A crystal with a density of 3.552 g/cm³, within 0.100 g/cm³, was sought among 9 crystals of space group R3m that contain chlorine. The density was calculated for one candidate after another with MACE-MPA-0+D3(BJ) in MACE. Below, each candidate is given with its mean atomic mass, which was known in advance.

| candidate | mean atomic mass (u) |
|---|---|
| CaMgPCl | 32.70 |
| RbNaCl2O8 | 25.61 |
| BaYbPCl | 94.20 |
| CuBiAsCl | 95.72 |
| NiICl | 73.68 |
| Hf2BrN2Cl | 83.39 |
| CsClO3 | 43.27 |
| ZrHfN2Cl2 | 61.44 |
| MnZnPCl | 46.69 |

For crystals of space group R3m that contain chlorine, a higher mean atomic mass has been found in earlier results to go mostly with a higher density. The choice was guided by this.

The first calculation was done for CaMgPCl and gave a density of 2.417 g/cm³.

Too low a result was obtained, and the next candidate, MnZnPCl, was picked for its higher mean atomic mass of 46.69 u. Its result is 3.527 g/cm³.

The target of 3.552 g/cm³ is met within the tolerance, so this crystal is the one that was sought.